I wanted the share of Ga replaced by Al at which BeGa2O4 (P2_1/m) has a lattice parameter b of 2.9668 Å, to within 0.0030 Å. To find it, I ran MACE-MPA-0 in MACE. Runs are possible at 0, 25, 50, 75 and 100 % and at no other settings.

The first run, at 25 %, gives 3.0088 Å.

That is too high, and one run does not show which way to go, so I tried 75 %. It gives 2.9734 Å.

Still short of the target in the same direction. At 100 % the result is 2.9598 Å.

Between 75 % and 100 % there is no further setting to try, and neither result is close enough to 2.9668 Å. The nearer of the two is 75 %, at 2.9734 Å. If the result changed linearly between them, the target would be reached near 87 %.